Picking out one of the crystals that contain tellurium by its minimum direct gap

Suppose we want a crystal with a minimum direct gap of 1.79 eV, give or take 0.05 eV, among 10 crystals that contain tellurium. We calculate the minimum direct gap of the candidates one by one with PBE+D3(BJ), using CP2K 2026.2. Before these calculations, the structures had been relaxed with another method, PBE. To guide the search, we can use the mean atomic mass of each candidate, which is already known and given in the table.

| candidate | mean atomic mass (u) |
|---|---|
| MgZn2CdTe4 (Cm) | 97.23 |
| Cs2Zn3TeN2 (P6/mmm) | 77.20 |
| Li2GeTeO6 (R3) | 31.01 |
| ZnTe (P6_3mc) | 96.49 |
| K6ZnTe4 (P6_3mc) | 73.67 |
| ZnCdTeSe (P3m1) | 96.09 |
| Na2Ag2TeO (Cmm2) | 67.55 |
| Zn5Te2Se2S (R3m) | 77.21 |
| Mg8Te3SeS4 (P3m1) | 49.03 |
| CsLiTeO4 (I-4) | 47.35 |

For crystals that contain tellurium, earlier results show that the mean atomic mass and the minimum direct gap mostly move in opposite directions, so that a higher mean atomic mass goes with a smaller minimum direct gap. We used this trend to pick the next candidate.

The calculation for MgZn2CdTe4, the first candidate, gives 1.06 eV. We need to bring the value up, so the next crystal should have a lower mean atomic mass. We pick Cs2Zn3TeN2 (77.20 u) and get 0.41 eV. With Cs2Zn3TeN2, the value went the wrong way, contrary to what the rule of thumb suggests. Evidently the mean atomic mass alone does not decide the outcome. We carry on. We need to bring the value up, so the next crystal should have a lower mean atomic mass. We pick Li2GeTeO6 (31.01 u) and get 1.78 eV. This is the crystal we were looking for, so the search ends here after three runs.